**Adjusting biaxial strain in the (0001) plane to reach a set in-plane stress for ZrSe2 (CdI2 type)**

The biaxial strain in the (0001) plane is sought at which ZrSe2 (CdI2 type) has an in-plane stress of 0.74 GPa (tolerance 0.08 GPa). Runs are done with CHGNet 0.3.0+D3(BJ) in the chgnet package. The search is confined to -1.5, -0.75, +0.75 and +1.5 %, since runs are possible at these settings only.

The initial calculation is made at -0.75 % and returns -0.45 GPa.

Status: the value is too low. It is known that more stretching needs more tensile stress. Setting +1.5 % lies on the side this indicates, and its result is 0.76 GPa.

This is within tolerance of the target, and the search ends.

From the runs, the setting for exactly 0.74 GPa is estimated by interpolation at about +1.463 %.